# Tuning the density of Nb (bcc) by share of Nb replaced by Ta

Target: a density of 15.3 g/cm³ for Nb (bcc), within 0.4 g/cm³. I vary the share of Nb replaced by Ta and calculate with PET-OMat-S, using UPET 0.3.1. Only 0, 25, 50, 75 and 100 % can be computed, so I stay with those.

Starting point 0 %. Result: 8.4 g/cm³. I started at one end of the available settings and the value was too low. Every remaining setting lies on one side. With 25 % the value is 10.4 g/cm³.

The last two points, joined by a straight line, put the target near 86 %. Closest available: 75 %. It gives 14.4 g/cm³. Right way, too small a step. I try 100 %, which gives 16.5 g/cm³. The search ends without a match. 75 % and 100 % are neighbouring settings whose results bracket 15.3 g/cm³, yet both miss the tolerance. I keep 75 % as the closest, at 14.4 g/cm³. Interpolating linearly, 15.3 g/cm³ would be reached at about 86 %.